## Worked solution: matching the volume per atom of GaInSeS (P-6m2) by choice of strain along [0001] under uniaxial stress

Here I determine the strain along [0001] under uniaxial stress at which GaInSeS (P-6m2) reaches a volume per atom of 23.982 Å³, within 0.030 Å³, by calculation with LDA in GPAW 26.7.0. The settings available to me are -3, -2, -1 and 0 %, and nothing in between.

I start at 0 %, which gives 24.147 Å³. -1 % is the next setting I try, because the value is too high and stretching a crystal usually gives it more volume. It yields 23.967 Å³. That is close enough to the target of 23.982 Å³, and I stop. Interpolation between the runs places exactly 23.982 Å³ near -0.92 %.